Target formation energy within a set of crystals of space group I4/mmm

Using the unnamed code with PBEsol, the formation energy is calculated for candidates from 13 crystals of space group I4/mmm, one at a time, until one reaches -0.88 eV/atom within 0.07 eV/atom.

The mean atomic mass is already known for every candidate and is listed below.

| candidate | mean atomic mass (u) |
|---|---|
| Hf2Zn | 140.79 |
| NbRe2 | 155.11 |
| TaNb6 | 105.48 |
| Ba2Ti2S5O | 54.67 |
| ZrCo2Si2 | 53.05 |
| InAu3Sb2 | 158.21 |
| Co2Pd3Si10 | 47.87 |
| AgAu3 | 174.69 |
| Hf6TaWC8 | 95.74 |
| Ba2HfSe4 | 109.86 |
| AgAuSn | 141.18 |
| ZrV2C3 | 38.19 |
| CeCo2Si2 | 62.83 |

The choice is guided by earlier results for crystals of space group I4/mmm, in which a higher mean atomic mass usually accompanies a higher formation energy.

First to be calculated is AgAuSn, with a formation energy of -0.13 eV/atom.

The result lies above the target. The next choice, Hf6TaWC8, has a lower mean atomic mass of 95.74 u and gives -0.83 eV/atom.

The result is within tolerance of the target, which identifies this as the crystal sought.